The lattice parameter a of InN (zinc blende) should come to 5.9724 Å, within 0.0600 Å. The question is which share of N replaced by As achieves this. Runs with PET-OMAD-S in UPET are used to find out. The search is limited to 0, 25, 50, 75 and 100 %. Runs cannot be made at any other setting.

At 75 %, the first calculation gives 5.8140 Å.

That is too low. The direction is not yet known. A second run goes at 25 %. It gives 5.2655 Å.

A linear estimate from the last two runs points to about 89 %. The closest setting that can be used is 100 %. The result there is 6.0928 Å.

Settings 75 % and 100 % are adjacent. One result lies above 5.9724 Å and the other below. Neither falls within the tolerance. The search stops here. The nearest result is 6.0928 Å, from 100 %. A straight-line estimate for the target is about 89 %.